### Setting the mean nearest-neighbour distance of BP (zinc blende) by share of B replaced by Al

At which share of B replaced by Al does the mean nearest-neighbour distance of BP (zinc blende) reach 1.9699 Å, within 0.0200 Å? Calculations with WC in ABINIT 10.8.3 answer this question. For this search, the permitted settings are 0, 25, 50, 75 and 100 % and no others.

Starting at 25 %, the calculation yields 2.0511 Å.

With the value above the target and only one run so far, a second run at 50 % is needed. It yields 2.1117 Å.

Wrong direction. Going to the other side, to 0 %, gives 1.9590 Å.

This lies within the tolerance, and the search ends here.

An interpolation between the runs places exactly 1.9699 Å at about 3.0 %.